Here's a search through 14 crystals that contain zinc for a band gap of 1.6 eV (tolerance 0.1 eV). Each band gap is a PBE calculation in VASP, done one candidate at a time. Before these calculations, the structures had been relaxed with r2SCAN, which is another method. The table lists the mean atomic mass of each candidate, which was known beforehand:

```
candidate            mean atomic mass (u)
Zn2TeSe (R-3m)                      84.33
Zn2PHO5 (P-1)                       26.97
Zn2AsHO5 (P-1)                      31.85
MgZn2O3 (I4/mmm)                    33.84
Mg4ZnO5 (C2/m)                      24.26
Zn2SiSnN4 (Pc)                      41.70
ZrZnSi (P-62m)                      61.56
Cu2ZnSnSe4 (I-42m)                  78.38
MgZnCd6Hg2Se10 (P1)                 97.75
ZnCu2GeSe4 (I-42m)                  72.62
ZnIn2Se4 (I-4)                      87.27
ZnSiN2 (R-3m)                       30.37
ZrZnCu2Se4 (I-42m)                  74.95
MgZn8CdSe10 (P3m1)                  72.47
```

Looking at earlier results for crystals that contain zinc, those with a higher mean atomic mass tend to have a smaller band gap. I used that to pick candidates. I started with ZrZnCu2Se4, which gives 0.8 eV. That's below the target. Next is ZrZnSi, whose mean atomic mass is lower at 61.56 u, and it gives 0.0 eV. ZrZnSi went in the opposite direction to what the mean atomic mass suggested, so the mean atomic mass is only a rough guide. Since the result is below the target, I picked a crystal with a lower mean atomic mass, Zn2PHO5 with 26.97 u, and got 3.4 eV. A straight-line fit to the last two points suggests a mean atomic mass of about 45.28 u. That makes Zn2SiSnN4 (41.70 u) the best remaining pick, and it comes out at 1.6 eV. This one meets the target of 1.6 eV, so the search ends here after four runs.